The refractive index at 589 nm of FeSi (P2_13) should come to 3.93, within 0.02. Calculations in VASP with N12 show at which biaxial strain in the (110) plane this happens. Runs are possible only at -4.5, -3, -1.5 and 0 %.

We start at −1.5 % and get 4.03. The value is too high. To learn which way it moves, we run at 0 % as well and obtain 4.22. That step went in the wrong direction. A run on the opposite side, at −3 %, gives 3.93. With this result inside the tolerance, the search ends. It takes three runs in all.